Which strain along [001] under uniaxial stress gives Si2SnO6 (C2) the volume per atom we want

At what strain along [001] under uniaxial stress does the volume per atom of Si2SnO6 (C2) come to 13.71 Å³ (within 0.01 Å³)? To find out, we ran rev-vdW-DF2 calculations in CP2K 2026.2. Only a fixed set of settings is available for runs, namely -2, -1, 0, +1 and +2 %.

Starting at 0 %, we get 13.77 Å³.
So far the result is too high. The physics helps here: stretching a crystal usually gives it more volume. Following that, we go to -1 %, which gives 13.71 Å³.
With that, the result is inside the tolerance and no further runs are needed.